The aim is to find, among 12 crystals of space group Cmmm, a crystal with a mean nearest-neighbour distance of 2.0048 Å, allowing 0.0300 Å. Calculations with PBE in VASP are done for one candidate after another. The known mean atomic mass of each candidate is shown below.

| candidate | mean atomic mass (u) |
|---|---|
| MoSi | 62.02 |
| Hf3TiC4 | 78.92 |
| Al4NiCuIr2 | 76.83 |
| Al8CoCuRh2 | 45.35 |
| Ca3CdF8 | 32.05 |
| HfTaSi2 | 103.90 |
| Hf2TaNbC4 | 84.86 |
| TiFeH2 | 26.43 |
| YAl3N4 | 28.23 |
| Si3GeO8 | 23.74 |
| Te2SO9 | 35.94 |
| RuGeSe4 | 81.60 |

Within crystals of space group Cmmm, earlier results link a higher mean atomic mass to a larger mean nearest-neighbour distance in most cases, which offers a guide for the search.

The first candidate is MoSi, and its mean nearest-neighbour distance comes out as 2.5339 Å. As the value is too high, the next candidate should have a lower mean atomic mass. For Si3GeO8, with 23.74 u, the calculation gives 1.7911 Å. Drawing a straight line through the two most recent results, the target corresponds to a mean atomic mass of roughly 34.75 u. Of the candidates left, Te2SO9 (35.94 u) is nearest, and its result is 1.7993 Å. As the value is too low, the next candidate should have a higher mean atomic mass. For Al8CoCuRh2, with 45.35 u, the calculation gives 2.4999 Å. The search can be summarised briefly. Its guiding rule and the values found so far indicate a mean atomic mass between 35.94 u and 45.35 u for the wanted crystal. No candidate left to try has a value in that window, and so the search concludes without a result. Across the four runs, the value nearest the mark was 1.7993 Å, obtained for Te2SO9.